### Step by step: reaching a chosen band gap in Se (P3_121) by changing the biaxial strain in the (0001) plane

Using PBE+D3(BJ) in VASP 6.6.1, we calculate the band gap of Se (P3_121) at several settings of the biaxial strain in the (0001) plane, looking for the one that gives 0.507 eV within 0.010 eV. Runs are available at -0.75, 0, +0.75 and +1.5 % and at no other settings.

A first calculation at +1.5 % yields 0.575 eV.

The value from the first run, made at the end of the range, is too high. The remaining settings all lie on one side, so 0 % comes next. It yields 0.445 eV.

A straight line through the last two runs reaches the target at about +0.72 %. The nearest available setting is +0.75 %, which gives 0.509 eV.

This is within the tolerance of the target, so the search ends here after three runs.